### Finding the biaxial strain in the (0001) plane that gives Zn2AlGa3O8 (R-3m) a specified volume per atom

For Zn2AlGa3O8 (R-3m), the biaxial strain in the (0001) plane is sought at which the volume per atom equals 10.262 Å³ within a tolerance of 0.020 Å³. The calculations are done with PBEsol in VASP. Runs are possible at -0.75, 0, +0.75 and +1.5 %, and at no intermediate or other setting.

The search begins at 0 %, where the result is 10.173 Å³. The current value is too low. It is known that stretching a crystal usually gives it more volume, so the search continues with +0.75 %, which yields 10.275 Å³. The target is thus met within the tolerance, and the search concludes after two runs.